Calculations with PBEsol in VASP 6.6.1 are used to search 10 crystals that contain aluminium. The target is an elastic constant C11 of 453.8 GPa, with a tolerance of 6.0 GPa. One candidate is calculated at a time.

Each candidate's formation energy is available from earlier calculations. These values appear in the table that follows.

```
candidate          formation energy (eV/atom)
AlGaIn3As5 (R3m)                       -0.241
Al5Ni4Pt (P4/mmm)                      -0.731
BaMgAl3 (I-4m2)                        -0.201
YAlN2 (P-4m2)                          -1.316
Al5As4P (I-4m2)                        -0.457
InAlSb2 (I-42d)                        -0.093
Al2GaAsP2 (P3m1)                       -0.464
Al4Sb3P (R3m)                          -0.166
AlN (rock salt)                        -1.417
ZrAl2Cu (P4/nmm)                       -0.339
```

The choice is guided by a trend. For crystals that contain aluminium, those with a higher formation energy mostly show a lower elastic constant C11.

1. The starting candidate is BaMgAl3. The value obtained is 82.6 GPa.
2. Too low. We move to a lower formation energy and select YAlN2, with -1.316 eV/atom. There the value is 243.6 GPa.
3. The result lies below the target. We therefore turn to a crystal with a lower formation energy: AlN, at -1.417 eV/atom. Its value is 455.7 GPa.

The result matches the target of 453.8 GPa. This crystal is the one sought.